# Selecting from crystals that contain lead by formation energy

The formation energy should be -0.84 eV/atom, within 0.10 eV/atom. Candidates: 15 crystals that contain lead, calculated in turn with PBEsol in VASP 6.6.1.

The table lists the volume per atom of each candidate, taken from earlier calculations.

| candidate | structure | volume per atom (Å³) |
|---|---|---|
| PtPbF6 | R-3m | 13.53 |
| MgZnPbS3 | P3m1 | 19.40 |
| CdSnPbSe3 | I4mm | 25.92 |
| CoPb3S4 | Cmmm | 22.05 |
| Si7Ge3Pb2 | Cm | 23.06 |
| HfSnPb2S6 | Amm2 | 24.95 |
| Pb3C | Pm | 28.37 |
| Pb2SbI | P3m1 | 39.51 |
| Sr2ZrPbO6 | P4/mmm | 14.58 |
| Y2Pd2Pb | P4/mbm | 21.79 |
| Sr5Pb3 | I4/mmm | 35.12 |
| SrZr2PbO6 | Fm-3m | 14.18 |
| HfSnPb2O6 | Fm-3m | 13.68 |
| SnPb3TeSe2S | Pmm2 | 28.45 |
| GePb4TeSe4 | R3m | 27.91 |

Earlier results for crystals that contain lead show that those with a larger volume per atom mostly have a higher formation energy. This guides the choice of the next candidate.

Run 1, Pb3C: 0.68 eV/atom. Above target. Next is Sr2ZrPbO6, with a smaller volume per atom of 14.58 Å³: -2.53 eV/atom. Linear estimate: target near volume per atom 21.84 Å³. Y2Pd2Pb, at 21.79 Å³, is closest among those left and gives -0.86 eV/atom. That is within the tolerance around the target of -0.84 eV/atom, so this crystal is the answer. The search took three runs.